Finding the strain along [0001] under uniaxial stress that gives FeCoNi (P3m1) a chosen density

At which strain along [0001] under uniaxial stress does the density of FeCoNi (P3m1) reach 9.12 g/cm³, within 0.01 g/cm³? Calculations with PBEsol in VASP answer this. The available settings are limited to -2, -1, 0, +1 and +2 %.

At 0 %, the first calculation gives 9.04 g/cm³.

So far the value is too low. It is known that stretching a crystal usually lowers its density. This points to −2 % as the next setting. The result is 9.12 g/cm³.

This is within the tolerance of the target. The search ends with two runs in total.